Using Quantum ESPRESSO 7.5 with PBEsol, we search for the biaxial strain in the (001) plane at which the volume per atom of Mg3Zn2CdO6 (Cm) equals 12.684 Å³, allowing 0.020 Å³. Runs can be performed at -1.2, 0, +1.2 and +2.4 %, but not at any intermediate setting.

Starting at +1.2 %, we obtain 12.613 Å³. The value we have is too low, and stretching a crystal usually gives it more volume. This places the next run at +2.4 %, which returns 12.687 Å³. This matches the target of 12.684 Å³ within the tolerance, so the search ends. Between the calculated points, a value of exactly 12.684 Å³ corresponds to about +2.35 %.